The workflow calculates the surface energy of 14 films with (10-10) faces, one at a time. It stops when a result lies within 0.080 J/m² of 1.214 J/m². The calculations use PET-OMat-S in UPET.

Earlier calculations provide the starting data. The table lists the mean nearest-neighbour distance for each candidate.

```
candidate,crystal structure,film,mean nearest-neighbour distance (Å)
Al2S3(10-10),R-3c,5.2 Å,2.21
Al2InN3(10-10),P-3m1,5.2 Å,1.89
Al2Cu(10-10),CdI2 type,4.9 Å,2.46
AlCu(10-10),R-3m,4.0 Å,2.49
TiTa2C3(10-10),P-3m1,10.8 Å,2.10
Zr3C2N(10-10),P6_322,4.9 Å,2.14
Co(10-10),P6_3/mmc,6.5 Å,2.44
Mg2Zn3CdO6(10-10),P31m,9.9 Å,1.97
Zr2VN3(10-10),P-3m1,8.1 Å,2.09
InAg3(10-10),P-3m1,7.8 Å,2.90
ZrRuAs(10-10),P-62m,11.3 Å,2.59
NiRuSi(10-10),P-62m,17.3 Å,2.40
MnInCu4(10-10),P6_3mc,4.2 Å,2.52
AgPtBi2(10-10),P-3m1,3.8 Å,2.80
```

Earlier results cover films with (10-10) faces. They show that a larger mean nearest-neighbour distance mostly comes with a lower surface energy. The workflow uses this to pick candidates.

The first calculation is for AgPtBi2(10-10). The surface energy is 0.424 J/m².

This result is too low. The next candidate therefore has a smaller mean nearest-neighbour distance. It is MnInCu4(10-10), with a mean nearest-neighbour distance of 2.52 Å. Its result is 1.189 J/m².

The sought crystal has been found. No further candidates are checked.